## Setting the share of Ga replaced by In to obtain a target band gap for Ga3AlN4 (Pmc2_1)

Using ABINIT and PBE, we look for the share of Ga replaced by In at which the calculated band gap of Ga3AlN4 (Pmc2_1) equals 0.99 eV, allowing a deviation of 0.09 eV. Only 0, 50, 83.3 and 100 % are available as settings for the runs, and any answer must be chosen from among them.

We begin with a run at 83.3 %, which gives 0.55 eV.
The result falls short of the target. To find out which way to move, we need a second run, at 50 %, and this one gives 1.00 eV.
This result is within the tolerance, which completes the search.